The task: find, among 10 crystals of space group I4mm that contain molybdenum, a crystal whose Young's modulus comes within 6.0 GPa of 128.3 GPa. MACE computes one candidate after the other with MACE-MPA-0. Each candidate's volume per atom comes from earlier calculations and appears in the table below.

```
candidate     volume per atom (Å³)
Ta3MoSi4Ge4                  15.09
Au6Pt6WMo3                   16.74
ZrTiMoN3                     10.91
Sr3VMoO7                     13.73
ZrHfMoN3                     11.51
AlFeMo                       13.20
Sr3HfMoO7                    14.64
TaW2MoSi6Ge2                 14.10
Au3Pt3WMo                    16.73
CoNi2Mo2                     12.76
```

For crystals of space group I4mm that contain molybdenum, earlier results link the two properties in opposite directions: where the volume per atom is larger, the Young's modulus is mostly lower. That pattern steers the search.

The first candidate is AlFeMo, and its Young's modulus comes out at 209.2 GPa. That is too high, so we pick a crystal with a larger volume per atom: Sr3HfMoO7, with 14.64 Å³. It gives 162.0 GPa. A straight line through the last two results puts the target at a volume per atom of about 15.67 Å³. Of the remaining candidates, Ta3MoSi4Ge4 comes nearest with 15.09 Å³, and it gives 271.1 GPa. Here the rule of thumb fails: Ta3MoSi4Ge4 lands further from the target, and the volume per atom proves only a rough guide. The search continues. To bring the value down, we try Au6Pt6WMo3, with a volume per atom of 16.74 Å³, which is larger. It returns 123.2 GPa. This crystal fits the target, and the search finishes after four runs.